**In2TeSe (single layer): share of Se replaced by S required for a given formation energy**

For In2TeSe (single layer), the share of Se replaced by S giving a formation energy of -0.3327 eV/atom, to within 0.0020 eV/atom, was sought through a series of calculations with MACE-MPA-0+D3(BJ) in MACE. Calculations could be carried out only at 0, 33.3, 66.7 and 100 %.

At 100 %, the starting point, the result was -0.3463 eV/atom.

At the outermost setting, the first run had returned a value below the target. The search continued on the one remaining side with 66.7 %, which gave -0.3334 eV/atom.

This lay within the tolerance, and no further settings were tried.